We want to find the biaxial strain in the (0001) plane at which Si3SnO8 (P3) has a band gap of 5.319 eV, give or take 0.003 eV. The runs use HSE06@PBE in GPAW 26.7.0. We took the structures as relaxed with PBEsol and did not relax them again. The choice is limited to -3, -1.5, 0, +1.5 and +3 %. Runs at other settings are not possible.

We start at −3 % and obtain 5.332 eV.
Because the first run already sat at the end of the range and came out too high, every remaining setting lies on one side of it. We therefore continued with −1.5 % and obtained 5.329 eV.
Following a straight line through the last two runs leads to roughly +3.5 %. The closest available setting, +3 %, yields 5.237 eV.
The target is now bracketed by −1.5 % and +3 %. A run at +1.5 %, in between, gives 5.292 eV.
The runs at −1.5 % and +1.5 % fall on either side of the target. We therefore run at 0 %, between them, and get 5.321 eV.
With this result inside the tolerance, the search is complete. It took five runs in total.
If we interpolate between the runs, the setting for exactly 5.319 eV comes out at about +0.10 %.

Below, the same runs are set out in a single table, in the order in which they were carried out.

```
strain (%)	band gap (eV)
-3	5.332
-1.5	5.329
3	5.237
1.5	5.292
0	5.321
```